At which biaxial strain in its plane does the ionisation energy of BN (single layer) come to 5.929 eV, within 0.004 eV? This was determined from PBE calculations performed in CP2K. Runs are available at 0, +0.75, +1.5 and +2.25 % and at no other settings.

The first calculation, at 0 %, gave 5.838 eV. An extreme setting was used for the first run, and its value fell short of the target. The remaining candidates therefore all lay to one side of it. Moving to +1.5 % gave 5.899 eV. The last two results, joined by a straight line, point to about +2.24 %. A calculation at the nearest available setting, +2.25 %, gave 5.927 eV. The result is within the tolerance, and no further runs were needed. In total the search took three runs.